## Finding a crystal with a chosen mean nearest-neighbour distance among crystals of space group P6/mmm

There are 9 crystals of space group P6/mmm to choose from. We want one whose mean nearest-neighbour distance is 1.88 Å, within 0.05 Å, and we calculate one candidate at a time with vdW-DF-cx in SIESTA. We start from what is known. The following table lists the mean atomic mass of each candidate.

| candidate | mean atomic mass (u) |
|---|---|
| CaPd5 | 95 |
| ZnBe5 | 18 |
| NaC12 | 13 |
| YRu3Si2 | 75 |
| TlPb2 | 206 |
| WO3 | 58 |
| VB2 | 24 |
| CaCu5 | 60 |
| In2Tl | 145 |

Among crystals of space group P6/mmm, a higher mean atomic mass has mostly gone with a larger mean nearest-neighbour distance in earlier results. This helps us decide which candidate to try. Our first calculation is for CaCu5. The mean nearest-neighbour distance is 2.55 Å. The value is above the target. We therefore choose NaC12, which has a lower mean atomic mass of 13 u, and obtain 1.54 Å. A linear estimate from the last two results points to a mean atomic mass of about 29 u. Among the remaining crystals, VB2 is closest at 24 u, and it yields 1.92 Å. The result lies within the tolerance, so we have found the crystal we wanted after three runs.